We have 13 crystals of space group Cm. We want one with a mean nearest-neighbour distance of 2.08 Å, give or take 0.02 Å. Each candidate is calculated in turn, using r2SCAN in the unnamed code.

The table below lists the mean atomic mass of each candidate. These values are already known.

| candidate | mean atomic mass (u) |
|---|---|
| Na2Mg2SbP | 41.2 |
| Hf6CoNi3Si6 | 92.2 |
| B2AsN | 27.6 |
| YGaIn2N4 | 55.5 |
| NiPd2Ir5Si8 | 91.1 |
| YSc4InN6 | 39.0 |
| BaZr2PbO6 | 62.3 |
| Al4Sb3N | 60.9 |
| Co3Ni3Sn4TeS3 | 75.1 |
| In4Ni3Cu2Ag2Pd5 | 94.4 |
| Zn4Cd2TeSe2S3 | 72.3 |
| PtIr7SiGe7 | 129.8 |
| AlGa3AsPN2 | 46.3 |

Among crystals of space group Cm, a higher mean atomic mass mostly goes with a larger mean nearest-neighbour distance. This guides our choice. Our first calculation is for Hf6CoNi3Si6. It gives 2.44 Å. Above the target, so the next candidate should have a lower mean atomic mass. YGaIn2N4, at 55.5 u, gives 2.07 Å. We have found the crystal we were looking for. The search is over.